**Locating the wanted formation energy among crystals that contain magnesium**

Goal: a formation energy of −2.175 eV/atom, within 0.100 eV/atom, among 15 crystals that contain magnesium. One candidate per run, calculated with r2SCAN in VASP 6.6.1. From earlier calculations, the candidates have the following values of volume per atom:

| candidate | volume per atom (Å³) |
|---|---|
| MgZnSnO4 (Imma) | 11.7 |
| Mg2SiO4 (Pbam) | 8.8 |
| Mg2GeO4 (I-42d) | 12.2 |
| MgSc2HfO6 (P-3m1) | 12.1 |
| MgSiP2O8 (Amm2) | 10.1 |
| K2MgF4 (I4/mmm) | 14.6 |
| Mg2Cd3O5 (Imm2) | 14.3 |
| Mg2ZnS3 (P-3m1) | 17.1 |
| Mg2SeS (Cm) | 24.3 |
| Mg14AlSb (P-6m2) | 22.0 |
| Mg4PbSb2P2 (P4/mmm) | 26.8 |
| Mg3Zn5Te8 (Pmm2) | 30.5 |
| Mg3Te2Se (P3m1) | 31.1 |
| KMg4As2P (P4/mmm) | 24.7 |
| Mg3SeO2 (P-3m1) | 12.6 |

Within crystals that contain magnesium, candidates with a larger volume per atom have mostly shown a higher formation energy in earlier results, which directs the selection.

Mg2Cd3O5 comes first and gives −1.847 eV/atom. The result lies above the target, so the search moves to a smaller volume per atom. MgSc2HfO6, at 12.1 Å³, gives −3.480 eV/atom. The result lies below the target, so the search moves to a larger volume per atom. Mg3SeO2, at 12.6 Å³, gives −2.149 eV/atom. This is the crystal being looked for. The search ends after three runs.